### Finding a chosen estimated Vickers hardness among crystals that contain nitrogen

Which of these 8 crystals that contain nitrogen has an estimated Vickers hardness of 5.8 GPa, within 0.5 GPa? The estimated Vickers hardness is calculated with PBE in VASP 6.6.1, one candidate at a time. The formation energy of each candidate comes from earlier calculations and is collected in the following table.

| candidate | structure | formation energy (eV/atom) |
|---|---|---|
| GaInAsN | I2_12_12_1 | 0.018 |
| Ga4P3N | P-43m | -0.283 |
| AlIn3N4 | P-43m | -0.233 |
| B4AsPN2 | P3m1 | -0.023 |
| GaIn3N4 | P-43m | -0.009 |
| Si3Ge3N8 | R3 | -0.474 |
| Sn3N4 | P6_3/m | 0.322 |
| Al5GaN6 | R3 | -1.252 |

In earlier results for crystals that contain nitrogen, the ones with a higher formation energy mostly had a lower estimated Vickers hardness. This serves as a guide for the search.

The first crystal calculated is Sn3N4. Its estimated Vickers hardness is 5.2 GPa.

That is below the target. Next comes GaInAsN, with a lower formation energy of 0.018 eV/atom, and it gives 5.9 GPa.

The result falls within the tolerance, so this crystal is the answer and no more candidates need checking.